Controlling the mean nearest-neighbour distance of Rh2WO6 (P4_2/mnm) through the thickness of a film with (001) faces

Which thickness of a film with (001) faces brings the mean nearest-neighbour distance of Rh2WO6 (P4_2/mnm) to 1.9282 Å, within 0.0010 Å, was established by successive r2SCAN+SOC calculations with the unnamed plane-wave code. Only the settings 4.5, 9, 13.5 and 18 Å can be examined, as the runs are restricted to these values.

The first calculation, at 9 Å, gives 1.9124 Å. This is too low, and a single run does not show in which direction to move, so a second calculation is made at 13.5 Å. It gives 1.9251 Å.

Since the change was in the right direction but too small, a run at 18 Å follows, which gives 1.9281 Å. That result falls within the tolerance, which brought the search to an end.

The complete series of runs, in the order in which it was carried out, is given in the following table.

| thickness (Å) | mean nearest-neighbour distance (Å) |
|---|---|
| 9 | 1.9124 |
| 13.5 | 1.9251 |
| 18 | 1.9281 |